Candidates from a set of 15 crystals of space group Cm are calculated one at a time with r2SCAN+rVV10 in VASP, until one shows an effective hole mass of 0.59 mₑ within 0.08 mₑ. The calculations start from structures relaxed with PBEsol.

Earlier calculations provide the minimum direct gap for every candidate, as the following table shows.

```
candidate,minimum direct gap (eV)
YSc2In2N5,1.772
Al4Sb2AsP,1.290
Zn5PbSe4S2,2.013
AlGa3AsP3,1.921
Sc2GaInS6,2.086
Ge3TeSeS,0.412
Si3Ge4Sn3,0.472
Mg5PbSe4S2,2.215
AlGaInN3,1.728
Ga4Sb2AsP,0.588
ScAl2GaN4,3.779
HfTi3O8,3.453
YSc3B2N6,2.608
YAl2GaN4,3.169
Zn2GeO3,1.982
```

Among crystals of space group Cm, a larger minimum direct gap mostly goes with a larger effective hole mass in earlier results. We use this trend to choose the next candidate.

The first candidate, AlGaInN3, gives 0.49 mₑ.

Being below the target, this points to a crystal with a larger minimum direct gap, and YSc2In2N5, at 1.772 eV, yields 0.56 mₑ.

With this result, the search finds the crystal that matches the target of 0.59 mₑ.